Target volume per atom of In3As2P (Pmm2): determination of the required biaxial strain in the (001) plane

Sought is the biaxial strain in the (001) plane at which In3As2P (Pmm2) has a volume per atom of 26.97 Å³, within 0.05 Å³. Calculations with PBEsol in the unnamed code are used. Results can be obtained at -2, -1, 0, +1 and +2 % and at no intermediate or additional settings.

At 0 %, a value of 27.24 Å³ is obtained.

It is known that stretching a crystal usually gives it more volume. With the current value too high, -2 % was therefore chosen next, and 26.74 Å³ was obtained.

The linear estimate based on the last two runs is -1.1 %. Taking the nearest available setting, -1 %, yields 27.00 Å³.

The target of 26.97 Å³ is thus met within the tolerance, and the search is concluded after three runs.